Calculations with HSE06@PBE in GPAW 26.7.0 tell us at which thickness of a film with (0001) faces the band gap of AlGaO3 (R-3) equals 5.267 eV within 0.010 eV. We use crystal structures that PBE relaxed beforehand. The available runs use 4.5, 8.9, 13.4 and 17.9 Å, and nothing lies in between.

A first run at 8.9 Å returns 5.233 eV. We need a second point, because the value is too low and one run does not show the way. At 17.9 Å we get 5.296 eV. The target lies between the results at 8.9 Å and 17.9 Å, so the next run is at 13.4 Å, between them. It gives 5.272 eV. With 5.272 eV at 13.4 Å, the result lies close enough to 5.267 eV, and the search ends after three runs.